Finding the biaxial strain in the (0001) plane at which WN (wurtzite) reaches a target density

Question: at which biaxial strain in the (0001) plane does the density of WN (wurtzite) reach 14.149 g/cm³, within 0.040 g/cm³? Calculations with SCAN in VASP answer it. Runs are possible only at -3.6, -2.4, -1.2 and 0 %.

Starting at -3.6 %, the calculation returns 14.882 g/cm³. With the value too high, the search turns to -1.2 %, because stretching a crystal usually lowers its density. The run gives 14.387 g/cm³. A linear estimate places the target at about 0.0 %. Since 0 % is the nearest available setting, the next run uses it and gives 14.161 g/cm³. This lies within the tolerance, so the search ends after three runs.